A crystal with a chosen minimum optical phonon frequency from among crystals that contain cadmium

Among 9 crystals that contain cadmium, we look for a minimum optical phonon frequency of 21 cm⁻¹, allowing 1 cm⁻¹. Candidates are calculated one after another with PBE in the unnamed code.

For each candidate, the volume per atom is already known from earlier calculations:

| candidate | volume per atom (Å³) |
|---|---|
| BaCdPF (P4/nmm) | 22.9 |
| CdPbSe2 (P3m1) | 34.7 |
| Cd3Hg3Se5S (P3m1) | 29.6 |
| ZnCdSeS (Pmm2) | 24.7 |
| ZnCdSnO4 (Pmma) | 13.3 |
| CdS (wurtzite) | 26.0 |
| MgCd2Se2S (I-4m2) | 27.5 |
| Cd5Te2S3 (R3m) | 29.9 |
| Na4Cd2CS2 (P4/mmm) | 21.3 |

Since earlier results for crystals that contain cadmium mostly pair a larger volume per atom with a lower minimum optical phonon frequency, we choose candidates accordingly.

The first candidate is ZnCdSeS, with a minimum optical phonon frequency of 60 cm⁻¹.

To bring the value down, the search moves to a larger volume per atom and takes CdPbSe2 (34.7 Å³), which gives 19 cm⁻¹.

The result is below the target. Next is Cd5Te2S3, with a smaller volume per atom of 29.9 Å³, giving 21 cm⁻¹.

With this result the crystal meets the target of 21 cm⁻¹, and we stop after three runs.